Among 11 crystals that contain indium, one with a band gap of 1.33 eV (tolerance 0.10 eV) is sought. Each candidate is calculated in turn at the TPSS level in VASP 6.6.1. The calculations were performed on structures previously relaxed with PBEsol.

The mean atomic mass of each candidate is already known and is listed below.

```
candidate,mean atomic mass (u)
ScInO3 (C2/m),42
ScInN2 (C2/m),47
InAuSb2 (P3m1),139
AlInAsP (Pmn2_1),62
ScAl4InN6 (Cm),29
InCu4Ag (P-6m2),79
BaIn2Si2 (P4mm),85
GaIn4Sb2P3 (R3m),87
Sc4InBN6 (Cm),32
ScZnInO4 (R3m),41
GaIn3Sb4 (P3m1),113
```

Among crystals that contain indium, a higher mean atomic mass has mostly been found together with a smaller band gap in earlier results. This trend is used to select candidates.

For ScAl4InN6, the first candidate, the calculated band gap is 2.86 eV. Too high. Moving to a higher mean atomic mass, the next run is InCu4Ag (mean atomic mass 79 u), with a result of 0.00 eV. The linear estimate is a mean atomic mass of about 56 u. Among the candidates not yet calculated, AlInAsP is closest with 62 u. It gives 1.07 eV. A straight line through the last two results puts the target at a mean atomic mass of about 58 u. Of the remaining candidates, ScInN2 comes nearest (47 u), and it gives 1.34 eV. This crystal is the one sought, and the search ends.